## Search for the pressure that gives MgGa2SiO6 (P-6m2) a target volume per atom

At which pressure does MgGa2SiO6 (P-6m2) have a volume per atom of 10.31 Å³? A deviation of up to 0.02 Å³ is accepted. The search uses PBE calculations run in VASP. Only the settings 0, 1.5, 3 and 4.5 GPa are available for runs.

Run 1: 0 GPa. Result: 10.45 Å³. Status: the value is too high. Known relation: pressure lowers the volume per atom. Next setting: 1.5 GPa. Result: 10.31 Å³. This value is within the tolerance around the target of 10.31 Å³. The search is complete after two runs.